The task is to find the share of Rh replaced by Pt at which Rh (fcc) has a lattice parameter a of 3.831 Å, within 0.007 Å. The runs use PBE in the unnamed plane-wave code. The set of possible settings is fixed. It consists of 0, 37.5, 62.5, 75 and 100 %.

A first calculation at 100 % yields 3.970 Å. The first run used a setting at one end of the range. Its result was too high. Only settings on one side remain. The next run uses 75 % and gives 3.936 Å. Right direction, too short a step. So 37.5 % is next. Result: 3.883 Å. From the last two runs, a straight line puts the target at about 1 %. At 0 % the value is 3.830 Å. This lies within the tolerance. The search ends.

The runs described so far are listed below in order.

| share replaced (%) | a (Å) |
|---|---|
| 100 | 3.970 |
| 75 | 3.936 |
| 37.5 | 3.883 |
| 0 | 3.830 |